The aim of this search is to find the biaxial strain in the (001) plane at which the in-plane stress of SnSiO4 (P2) reaches -1.132 GPa, within 0.100 GPa. Each setting is checked by a calculation with PBE in CP2K 2026.2. Runs are possible only at the following settings: -2, -1, +1 and +2 %.

The initial run is made at +2 % and returns 1.082 GPa.

It is known that more stretching needs more tensile stress. With the value so far too high, the workflow continues on the side this indicates and calculates +1 %, which yields 0.572 GPa.

The linear estimate from the last two runs is about -2.3 %. Taking the nearest available setting, -2 %, the calculation gives -1.074 GPa.

This meets the target within the allowed tolerance, and the search ends with three runs in total.